The aim was to find the share of Te replaced by S at which Cd4Te3Se (Amm2) attained a transverse speed of sound of 1.923 km/s within 0.040 km/s. Calculations were performed with Stillinger-Weber in LAMMPS. Only the settings 0, 33.3, 66.7 and 100 % were available for the calculations.

At 66.7 %, the initial run resulted in 2.400 km/s. The result exceeded the target. Since one run could not indicate the direction, a further run followed at 0 %, which gave 1.938 km/s. The target of 1.923 km/s was thus met within the tolerance, and no further runs were made.